# Crystals of three elements screened for a target effective hole mass

Which of 13 crystals of three elements has an effective hole mass of 0.55 mₑ, within 0.06 mₑ? To answer this, the effective hole mass is calculated with PBEsol in VASP 6.6.1 for one candidate after another.

Earlier calculations give the band gap of each candidate, as listed below.

| candidate | band gap (eV) |
|---|---|
| La3ScO6 (Cm) | 3.5 |
| Sr4SeS3 (Pm-3m) | 2.2 |
| ScInN2 (I-42d) | 1.9 |
| MgSiO3 (R3c) | 5.4 |
| SbPS4 (I-4) | 0.4 |
| Si3GeO8 (P3) | 4.7 |
| CsInSe2 (I4/mcm) | 1.7 |
| Sc2AlN3 (C2/c) | 0.4 |
| Al3As2P (Cm) | 1.3 |
| Mg5Cd3Se8 (P222) | 1.7 |
| BaHgSe2 (R-3m) | 1.7 |
| ZnBeSe2 (R3m) | 2.2 |
| Na2MgF4 (I4/mmm) | 5.8 |

Since earlier results for crystals of three elements mostly pair a larger band gap with a larger effective hole mass, the band gap of each candidate serves as a guide to its effective hole mass. Starting with MgSiO3, the calculated effective hole mass is 1.76 mₑ. That is too high. A candidate with a smaller band gap is needed, so La3ScO6 (3.5 eV) comes next and gives 1.92 mₑ. With La3ScO6, the value moved away from the target despite the rule of thumb, so the band gap is not the whole story. The search carries on from here. Since the value is too high, the next choice is Al3As2P, with a smaller band gap of 1.3 eV. The result is 0.27 mₑ. That is too low. A candidate with a larger band gap is needed, so ScInN2 (1.9 eV) comes next and gives 1.62 mₑ. The result is above the target. We therefore move to a crystal with a smaller band gap, namely CsInSe2 (1.7 eV), which gives 0.55 mₑ. This is the crystal the search was looking for.